# Search among crystals that contain indium for a specified mean nearest-neighbour distance

The question is which of 12 crystals that contain indium has a mean nearest-neighbour distance of 2.8413 Å, within 0.0300 Å. Candidates were calculated one after another with r2SCAN+SOC using VASP. The mean atomic mass of each candidate is already known and is listed below.

\begin{tabular}{lr}
\hline
candidate & mean atomic mass (u) \\
\hline
InP (zinc blende) & 72.90 \\
InSb (zinc blende) & 118.29 \\
Sc2AlInN4 (P4/mmm) & 35.97 \\
InAs (zinc blende) & 94.87 \\
In5Sb3As2 (I-4m2) & 108.92 \\
InF3 (ReO3 type) & 42.95 \\
GaInTe3 (R32) & 113.47 \\
InN (rock salt) & 64.41 \\
InN (zinc blende) & 64.41 \\
InRh (CsCl type) & 108.86 \\
InAs (wurtzite) & 94.87 \\
GaInO3 (R32) & 46.51 \\
\hline
\end{tabular}

Earlier results for crystals that contain indium show that those with a higher mean atomic mass mostly have a larger mean nearest-neighbour distance. This relation was used to guide the choice of candidates.

For In5Sb3As2, the first candidate, the calculation gave 2.7402 Å. As the value fell short of the target, InSb, whose mean atomic mass is higher at 118.29 u, was calculated next and gave 2.8398 Å. With this, the sought crystal was found after two runs in total.